Finding the right strain along [100] under uniaxial stress for a target transverse strain in Ti4Si3Ge (P2/m)

For Ti4Si3Ge (P2/m), I searched for the strain along [100] under uniaxial stress that sets its transverse strain to −0.374 %, within 0.040 %, using PBE in GPAW. Only the following settings could be computed: -1.5, -0.75, +0.75 and +1.5 %.

At −1.5 %, the result is 0.394 %. So far the value was too high. It is well established that a crystal that is stretched in one direction usually shrinks across it, so the next setting to try was −0.75 %, and it gave 0.193 %.

Drawing a straight line through the last two results, I expect the target near +1.37 %. I ran the closest available setting, +1.5 %, and got −0.370 %. This falls within the tolerance, and I stopped there.